## Finding the biaxial strain in the (001) plane that gives Ba2SnPbO6 (P4/mmm) the density I want

The question is at which biaxial strain in the (001) plane the density of Ba2SnPbO6 (P4/mmm) reaches 7.738 g/cm³, within 0.010 g/cm³, and PBEsol calculations in GPAW are used to find it. Keep in mind that the available settings are limited to -1, -0.5, 0, +0.5 and +1 %.

The search begins at 0 %, which gives 7.794 g/cm³.

At this point the result is too high. We know that stretching a crystal usually lowers its density, so the search moves to +1 %, and that run gives 7.681 g/cm³.

Following a linear estimate based on the last two runs, the target lies near +0.50 %. The nearest available choice, +0.5 %, gives 7.737 g/cm³.

That falls within the tolerance, so no further runs are needed.